We search for the shear strain between [11-20] and [1-100] that brings the mean nearest-neighbour distance of WS2 (R3m) to 2.4356 Å within 0.0007 Å, using rVV10 in the unnamed plane-wave code. Runs are available at 0, +1.2, +2.4 and +3.6 % and at no other setting.

At +3.6 %, the first calculation yields 2.4257 Å. Because the first run sits at an extreme setting and falls short of the target, every remaining candidate lies on one side of it. The next run uses +1.2 % and yields 2.4353 Å. That meets the target of 2.4356 Å within the tolerance, and the search stops after two runs.